**Selecting one of the crystals that contain germanium by its minimum direct gap**

Which of 11 crystals that contain germanium has a minimum direct gap of 0.742 eV, within 0.060 eV? The minimum direct gap is calculated for one candidate at a time with HSE06 in PySCF 2.15.1. Structural relaxation was done beforehand with PBE, a different method from that of the calculations themselves.

Already available for all candidates is the mean atomic mass, listed here:

| candidate | structure | mean atomic mass (u) |
|---|---|---|
| SiGe | P-3m1 | 50 |
| GeSnO4 | Cmmm | 43 |
| SiGe | Imm2 | 50 |
| Si7Ge | P-43m | 34 |
| SiGe3 | Cmcm | 61 |
| SiGe3 | P3m1 | 61 |
| Si7Ge | P-4m2 | 34 |
| SiGeSn2 | C2/m | 85 |
| Ag2GePbSe4 | I-4 | 101 |
| SiGeO4 | Cmmm | 27 |
| SiGe3 | P6_3mc | 61 |

The choice is guided by a trend seen in earlier results for crystals that contain germanium: those with a higher mean atomic mass mostly show a smaller minimum direct gap. The first candidate is SiGe (Imm2), with a minimum direct gap of 1.796 eV. To bring the value down, a crystal with a higher mean atomic mass is chosen: SiGe3 (Cmcm), at 61 u. It gives 0.763 eV. This crystal is the one that was looked for, so the search ends after two runs.